## Finding among crystals that contain hafnium a crystal with a given mean nearest-neighbour distance

To find which of 8 crystals that contain hafnium reaches a mean nearest-neighbour distance of 2.92 Å within 0.02 Å, the candidates are calculated in turn with PET-OMat-S in UPET 0.3.1.

The search is guided by the mean atomic mass, which is known for each candidate and listed here.

\begin{tabular}{lr}
\hline
candidate & mean atomic mass (u) \\
\hline
HfTiPb2S6 (Pmm2) & 83 \\
YHfCo11 (Imm2) & 70 \\
HfRu (CsCl type) & 140 \\
HfIn2WO7 (Cm) & 64 \\
HfCrAs4 (Cm) & 88 \\
Hf2InC (P6\_3/mmc) & 121 \\
HfAu2 (I4/mmm) & 191 \\
Hf5CN4 (I4/mmm) & 96 \\
\hline
\end{tabular}

In earlier results for crystals that contain hafnium, the mean nearest-neighbour distance mostly rises with the mean atomic mass, so that a higher mean atomic mass goes with a larger mean nearest-neighbour distance. The candidates are chosen accordingly.

The first calculation is for HfRu. Its mean nearest-neighbour distance comes out as 2.81 Å.

The result is below the target. The search therefore moves to a crystal with a higher mean atomic mass, HfAu2 (191 u), which gives 2.91 Å.

This value matches 2.92 Å within the tolerance, so this crystal is the one that was looked for.